**Finding the share of P replaced by As at which TaP (I4_1md) reaches a target maximum zone-centre vibration frequency**

At which share of P replaced by As does the maximum zone-centre vibration frequency of TaP (I4_1md) reach 366 cm⁻¹, within 6 cm⁻¹? We answer this with PET-OMAD-S calculations in UPET. Only a fixed set of settings can be used. These are 0, 25, 50, 75 and 100 %.

Our first calculation is at 0 %. It yields 403 cm⁻¹. We started at an extreme setting. The value there is too high. This leaves settings on one side only. Next comes 25 %, with a result of 402 cm⁻¹. The step helped, but too little. A run further on, at 75 %, gives 364 cm⁻¹. That is within the tolerance, so the search stops here. An interpolation between the runs puts exactly 366 cm⁻¹ at about 72.4 %.